Which biaxial strain in the (11-20) plane brings the strain normal to the plane of Ru4SiGe3 (R3) to 1.25 %? We accept anything within 0.20 %. To find out, we run PET-MAD-S 1.6 in UPET 0.3.1. Nothing between the listed points is computed. The available settings are -2, -1, +1 and +2 %.

Start with -2 %. The value comes out at 1.60 %.

The value came out too high. What we know is that a crystal that is stretched in a plane usually gets thinner across it. So +1 % is the sensible next step. It gives -0.73 %.

The runs at -2 % and +1 % enclose the target. So -1 %, lying between them, comes next. It gives 0.79 %.

We have bracketed 1.25 % between -2 % and -1 %. There is no setting between these two. Neither result is close enough. The best we have is -2 %, at 1.60 %. Interpolating linearly, the target would sit at about -1.6 %.